We search 13 crystals of three elements for one with an effective electron mass of 0.209 mₑ to within 0.010 mₑ, running revPBE calculations in FLEUR one candidate at a time. We took structures that had already been relaxed with PBEsol. The table below lists the band gap for every candidate, taken from earlier calculations.

```
candidate	structure	band gap (eV)
Zn3CdTe4	Cm	1.2
Ca4As2O	I4/mmm	1.2
CaZn2As2	P-3m1	0.6
TiSiC2	P3m1	1.1
Mg2PCl	P-6m2	1.4
CaZn2P2	P-3m1	0.9
Mg4TiN4	P-43m	2.4
K4Br3Cl	Im-3m	4.6
MgHgS2	P-4m2	1.3
Ca2TeS	P4/mmm	1.8
CsTlF2	P4/mmm	3.2
ScInN2	R3m	1.4
Ca4TeS3	Pm-3m	2.1
```

In earlier results for crystals of three elements, band gap and effective electron mass mostly rise together: a larger band gap tends to mean a larger effective electron mass.

We start with CsTlF2, whose effective electron mass comes out as 0.447 mₑ.

With the result above the target, the next choice is Mg4TiN4, which has a smaller band gap of 2.4 eV. Its result is 3.127 mₑ.

Against expectation, Mg4TiN4 ends up further from the target. The band gap is only part of the picture, and the search continues. We need to come down, so we try a smaller band gap: CaZn2P2 at 0.9 eV, which gives 0.336 mₑ.

Drawing a straight line through the two latest results suggests a band gap of about 0.8 eV. The closest remaining candidate is CaZn2As2 (0.6 eV), which gives 0.205 mₑ.

This is close enough, so the search ends with this crystal after four runs.